Finding a crystal with a set minimum direct gap among crystals of three elements

Which of 10 crystals of three elements has a minimum direct gap of 1.3 eV, within 0.1 eV? The search answers this by calculating one candidate at a time with r2SCAN in the unnamed code. The following table gives the volume per atom of each candidate. The values come from earlier calculations.

\begin{tabular}{lrr}
\hline
candidate & structure & volume per atom (Å³) \\
\hline
Zn3SnO4 & C2/m & 11.86 \\
CdSn2O3 & C2/m & 17.73 \\
MgGeAs2 & Pna2\_1 & 24.74 \\
Zr2TiO6 & Immm & 10.40 \\
Si6GeSn & P-42m & 22.07 \\
Al4P3N & R3m & 17.84 \\
Sn3CO8 & C2 & 12.25 \\
ScAl3N4 & P-43m & 11.38 \\
LuNbO4 & P2/c & 11.78 \\
LiCuS & P6\_3/mmc & 14.78 \\
\hline
\end{tabular}

The choice of candidates is guided by earlier results. For crystals of three elements, those with a larger volume per atom mostly have a smaller minimum direct gap. The first run is for LuNbO4. It gives 4.1 eV. This result is too high. A crystal with a larger volume per atom is therefore next. This is Si6GeSn, with a volume per atom of 22.07 Å³. It gives 0.3 eV. A linear estimate gives about 19.36 Å³ for the volume per atom. Among the remaining crystals, Al4P3N at 17.84 Å³ is nearest. It gives 0.9 eV. A linear estimate from the last two results gives a volume per atom of about 15.02 Å³. The closest remaining candidate is LiCuS, with 14.78 Å³. Its result is 1.3 eV. This is within the tolerance. This crystal is the one sought.